## Finding the biaxial strain in the (010) plane that gives CuBiO2 (Immm) a target mean nearest-neighbour distance

Here we search for the biaxial strain in the (010) plane that brings the mean nearest-neighbour distance of CuBiO2 (Immm) to 1.9187 Å within 0.0008 Å, using vdW-DF-C09 in SIESTA. Keep in mind that runs are possible only at -2.25, -1.5, -0.75 and 0 %.

We start at 0 % and obtain 1.9340 Å. At this point the value is too high. Recall that stretching a crystal usually moves its atoms apart. Following this, we move to -1.5 %, which gives 1.9236 Å.

A straight line through the last two runs reaches the target at about -2.21 %. The nearest setting available is -2.25 %, and it gives 1.9184 Å. This is close enough to 1.9187 Å, so the search is complete after three runs.